# Locating the biaxial strain in the (001) plane at which LuVO4 (I4_1/amd) reaches a target volume per atom

Using the unnamed code with r2SCAN, we locate the biaxial strain in the (001) plane at which LuVO4 (I4_1/amd) reaches a volume per atom of 13.21 Å³ to within 0.02 Å³. The available settings are limited to 0, +0.8, +1.6 and +2.4 %.

The first run, at 0 %, gives 12.75 Å³. So far the result is too low. From physics, stretching a crystal usually gives it more volume. This points to +0.8 %, and the run gives 12.89 Å³. A linear estimate from the last two runs places the target near +2.63 %. We run the closest available setting, +2.4 %, and obtain 13.20 Å³. This satisfies the tolerance, and the search concludes.